**Finding the biaxial strain in the (0001) plane that gives Ru4Mo (P-6m2) a wanted density**

We want the density of Ru4Mo (P-6m2) to come to 12.466 g/cm³, within 0.030 g/cm³, by changing the biaxial strain in the (0001) plane. Calculations with PBEsol in VASP show when it does. Keep in mind that runs can be done at -2, -1, 0, +1 and +2 % and nowhere in between.

A first run at −1 % gives 12.278 g/cm³. The current value is too low. Since stretching a crystal usually lowers its density, we choose −2 %, and the result is 12.449 g/cm³. This is within the tolerance, so the search stops here.